### Finding the biaxial strain in the (11-20) plane at which Ir (hcp) has the desired density

For Ir (hcp), the biaxial strain in the (11-20) plane is sought at which the density equals 22.23 g/cm³ to within 0.07 g/cm³. The calculations use r2SCAN in the unnamed code. Runs can be carried out at the following settings only: 0, +1.2, +2.4 and +3.6 %.

The search begins at 0 %, with a result of 22.37 g/cm³. As stretching a crystal usually lowers its density, and the present result is too high, the setting +2.4 % lies on the appropriate side. Its run gives 21.68 g/cm³.

The target lies between the results at 0 % and +2.4 %, so the next run is at +1.2 %, between the two. It gives 22.03 g/cm³. Result: no setting found. The target (22.23 g/cm³) lies between the values from 0 % and +1.2 %, two neighbouring settings, and both miss the tolerance. The closest value is 22.37 g/cm³, from 0 %. A linear estimate between them gives about +0.5 %.